### The mean nearest-neighbour distance of SrZrO3 (I4/mcm) as a function of biaxial strain in the (001) plane, and where it hits the target

At which biaxial strain in the (001) plane does the mean nearest-neighbour distance of SrZrO3 (I4/mcm) reach 2.194 Å, within 0.002 Å? We answer this with CHGNet 0.3.0+D3(BJ) calculations in the chgnet package. We can only run the calculations at -2.4, -1.2, 0, +1.2 and +2.4 %.

Run one is at -2.4 %. It gives 2.185 Å. The current value is too low. From physics, stretching a crystal usually moves its atoms apart. That points us to -1.2 %, and the run gives 2.195 Å.

The value lies within the tolerance of the target, so no further runs are needed. The runs, interpolated, would give exactly 2.194 Å at about -1.32 %.